Calculations with PBEsol in VASP 6.6.1 are used to find the pressure at which La2ScAlO6 (P4/mmm) has a density of 6.468 g/cm³. A deviation of up to 0.020 g/cm³ is accepted. Only 0, 2.5, 5, 7.5 and 10 GPa are possible as settings for the runs.

The search starts at 0 GPa. The result is 6.248 g/cm³.

The current result is too low, and pressure raises the density. The search therefore continues with 2.5 GPa, which gives 6.329 g/cm³.

By a linear estimate from the last two runs, the target lies at about 6.8 GPa. The next run uses the nearest setting, 7.5 GPa, and gives 6.481 g/cm³.

This is within the tolerance, and the search ends after three runs.

Below is a summary of all the runs, kept in the order in which they were done.

<table>
<tr><th>pressure (GPa)</th><th>density (g/cm³)</th></tr>
<tr><td>0</td><td>6.248</td></tr>
<tr><td>2.5</td><td>6.329</td></tr>
<tr><td>7.5</td><td>6.481</td></tr>
</table>